# Finding a crystal with the right formation energy among crystals of four elements

We want to find, among 9 crystals of four elements, a crystal with a formation energy of -2.64 eV/atom, allowing 0.04 eV/atom either way. The formation energy is calculated for one candidate after another with vdW-DF-cx in SIESTA 5.4.2.

Before starting, it helps to list what we already know: the mean atomic mass of every candidate.

| candidate | structure | mean atomic mass (u) |
|---|---|---|
| VInP2Cl2 | P-6m2 | 49.8 |
| NiPb2TeSe2 | P3m1 | 126.4 |
| HfSi3Ge2C2 | P3m1 | 54.0 |
| ScInCS | P3m1 | 51.0 |
| NbAgSe2O7 | Cmcm | 42.8 |
| VInP2I2 | P-6m2 | 80.3 |
| Au2SnPbS5 | P3m1 | 97.8 |
| ZnAg2SnS4 | I-4 | 66.0 |
| Li3Al2GaO6 | C2/m | 20.0 |

Earlier results for crystals of four elements show that those with a higher mean atomic mass mostly have a higher formation energy. We can use this to guide our choice. Starting with HfSi3Ge2C2, we get a formation energy of 0.07 eV/atom. The result is above the target. Following the rule of thumb, we move to a lower mean atomic mass and choose Li3Al2GaO6 (20.0 u), which gives -2.65 eV/atom. We are now close enough to the target of -2.64 eV/atom, and this crystal is the one we wanted.